To determine at which strain along [0001] under uniaxial stress the volume per atom of ScInN2 (R-3m) comes to 11.744 Å³ (within 0.008 Å³), we performed a series of PBEsol calculations with the unnamed code. Runs can be carried out only at -2.25, -1.5, -0.75 and 0 %, with no intermediate settings.

At 0 %, the initial run returns 11.843 Å³. With the current value too high, the choice of the next setting follows from the fact that stretching a crystal usually gives it more volume. Accordingly, -0.75 % is calculated next and yields 11.791 Å³. A straight line through the last two runs reaches the target at about -1.43 %. The nearest available setting is -1.5 %, which gives 11.740 Å³. The value is within the tolerance, which ends the search.

The following table gathers the complete set of runs from the preceding discussion, ordered as they were made.

\begin{tabular}{lr}
\hline
strain (\%) & volume per atom (Å³) \\
\hline
0 & 11.843 \\
-0.75 & 11.791 \\
-1.5 & 11.740 \\
\hline
\end{tabular}